The pressure at which K3Sb (P6_3/mmc) attains a band gap of 0.54 eV, within 0.02 eV, is sought through calculations with PBE in FLEUR MaX-R8.1. Before these calculations, the structures were relaxed with r2SCAN. Values exist only at 0, 1, 2 and 4 GPa, with no intermediate settings.

The first run, at 2 GPa, gives 0.62 eV.

The result exceeds the target, and a single run fixes no direction, so a trial at 0 GPa is made, giving 0.43 eV.

A straight line through the last two runs reaches the target at about 1.2 GPa, and the nearest available setting, 1 GPa, gives 0.54 eV.

The target of 0.54 eV is thus met within the tolerance.